Finding a target band gap among crystals that contain gallium

Target: a band gap of 1.347 eV, within 0.100 eV. Candidates: 11 crystals that contain gallium. Method: PBE+D3(BJ) in Quantum ESPRESSO, one calculation at a time. A relaxation with PBEsol preceded these calculations. The mean atomic mass is known for all of them. It is listed below.

| candidate | structure | mean atomic mass (u) |
|---|---|---|
| GaInP2 | Pmn2_1 | 61.6 |
| GaAg2 | P-62m | 95.2 |
| Ga3In2P5 | C2 | 59.4 |
| Ga2CdSe4 | I-4 | 81.1 |
| AlGaIn2Sb4 | I-4 | 101.7 |
| Ga3As2P | Imm2 | 65.0 |
| Al6GaP7 | R3m | 32.0 |
| AlGa2N3 | P6_3mc | 34.7 |
| Ga3As2P | Cm | 65.0 |
| Cs2NaGaCl6 | R-3m | 57.1 |
| Ga4InSb5 | R3m | 100.3 |

In crystals that contain gallium, the band gap is mostly smaller where the mean atomic mass is higher. Earlier results show this, and we use it to choose.

Start with GaInP2. Result: 1.062 eV. The result is below the target. So the next pick is Cs2NaGaCl6, with a lower mean atomic mass of 57.1 u. It gives 3.327 eV. Linear estimate from the last two results: a mean atomic mass of about 61.0 u. The nearest remaining candidate is Ga3In2P5 (59.4 u). Result: 1.294 eV. This is the crystal that was sought.